Which of 16 crystals that contain nitrogen has a band gap of 2.559 eV, within 0.100 eV? The search answers this by calculating one candidate at a time with rev-vdW-DF2 in VASP. The crystal structures had been relaxed with PBEsol before these calculations. Each candidate appears below with its known mean atomic mass.

| candidate | structure | mean atomic mass (u) |
|---|---|---|
| Ti2Nb3VN6 | P3m1 | 42 |
| Zr2Hf2TiN5 | R-3m | 66 |
| GaInN2 | P3m1 | 53 |
| Hf3Ge3N8 | P-6 | 62 |
| Zr2N | Pnnm | 65 |
| ZrTi2Nb3N6 | P3m1 | 46 |
| SiGeSnN4 | Cm | 39 |
| ZrSiN2O | Cc | 33 |
| HfN | rock salt | 96 |
| YScN2 | R-3m | 40 |
| AlBN2 | Pmc2_1 | 16 |
| Sc4Ga3InN8 | P2/m | 38 |
| HfSiN2O | Cc | 50 |
| Zr3HfN4 | Pm-3m | 64 |
| In2C3N6 | R-3c | 32 |
| TiSiN2O | Cc | 24 |

For crystals that contain nitrogen, earlier results link mean atomic mass and band gap. A higher value of one mostly comes with a lower value of the other. The choice of candidates follows this. Candidate 1 is YScN2, with a band gap of 0.000 eV. The value is below the target. The next candidate should have a lower mean atomic mass. AlBN2 has 16 u, and it gives 4.070 eV. A straight line through the last two results puts the target at a mean atomic mass of about 25 u. Among the remaining candidates, TiSiN2O comes nearest, at 24 u. It gives 2.490 eV. This is within the tolerance. This crystal is the one sought.